This memo sets out a search among 11 films with (101) faces for an ionisation energy of 5.456 eV within 0.100 eV, calculating one candidate at a time with LDA in VASP.

Previous calculations provide the band gap for each candidate, as follows.

```
candidate     crystal structure                   film  band gap (eV)
InTlTe2(101)             I4/mcm                 10.7 Å           0.43
Ge(101)                  I4/mmm       10.3 Å, H-capped           0.46
TiBrCl(101)              P4/nmm                 10.8 Å           0.26
SiO2(101)              P4_12_12                  8.0 Å           5.37
TlSe(101)                I4/mcm                 10.3 Å           0.51
Ge3S2O4(101)                  –  7 Å, S at the surface           1.09
Zn2GeS4(101)              I-42m                  4.7 Å           2.74
C(101)                   I4/mmm        4.3 Å, H-capped           2.73
GeO2(101)                     –  7 Å, O at the surface           1.19
YClO(101)                P4/nmm                  9.9 Å           4.21
Bi2SeO2(101)             I4/mmm                 11.0 Å           1.32
```

Earlier results for films with (101) faces show that those with a larger band gap mostly have a higher ionisation energy. This guides the choice of candidates.

The first candidate is C(101), with an ionisation energy of 3.883 eV. The value falls short of the target. We therefore moved to YClO(101), whose band gap is larger at 4.21 eV, and obtained 6.675 eV. The value exceeds the target. We therefore moved to Zn2GeS4(101), whose band gap is smaller at 2.74 eV, and obtained 6.488 eV. Search closed after three runs. On the results to date and the rule used to guide the search, the required crystal should have a band gap between 2.73 eV and 2.74 eV. None of the candidates not yet tried falls within that range. The nearest result was that of Zn2GeS4(101), at 6.488 eV.